The share of In replaced by Ga is varied until the mean nearest-neighbour distance of InAs (wurtzite) equals 2.54 Å to within 0.01 Å. Each run is a calculation with PET-OMAD-S+D3(BJ) in UPET. Runs can be carried out at 0, 25, 50, 75 and 100 % only.

The search begins at 100 %, where the result is 2.42 Å. At the extreme setting used first, the computed value is too low. The remaining settings lie on a single side, and 50 % is taken next. It gives 2.48 Å. Moving in the same direction as before, the next run is made at 25 %. It gives 2.54 Å. This result is within the tolerance, and the search ends after three runs.

All runs discussed in this section are collected in the following table, ordered as they were made.

```
share replaced (%),mean nearest-neighbour distance (Å)
100,2.42
50,2.48
25,2.54
```